I searched for the biaxial strain in the (001) plane that gives SiO2 (rutile) a band gap of 5.073 eV, accepting a deviation of 0.020 eV. All runs used PW91 with Quantum ESPRESSO 7.5. It should be said that the calculations are restricted to -0.8, 0, +0.8 and +1.6 %.

At −0.8 %, the calculation gives 5.313 eV. Since the starting point was an extreme setting and the result was too high, the search can only move in one direction. The next candidate is 0 %, and it yields 5.185 eV. Linearly, the target would be reached at about +0.70 %. The nearest setting available is +0.8 %, and it yields 5.065 eV. This agrees with 5.073 eV within the tolerance, so no further runs are needed.